Calculations with LDA, run in GPAW, can tell us at which biaxial strain in the (0001) plane the mean nearest-neighbour distance of SrZrN2 (R-3m) comes to 2.320 Å, within a tolerance of 0.001 Å. It helps to keep in mind that the calculations cover just -2.4, -1.6, -0.8 and 0 %, and nothing beyond these settings.

At 0 %, the starting point, the result is 2.330 Å. It is known that stretching a crystal usually moves its atoms apart. Because the result obtained so far is too high, the next run uses −1.6 %, and it yields 2.311 Å. If the result changed in a straight line, the target would lie at about −0.84 %. The run at −0.8 %, the nearest available setting, gives 2.320 Å. That result lies within the tolerance, and the search ends here, after three runs.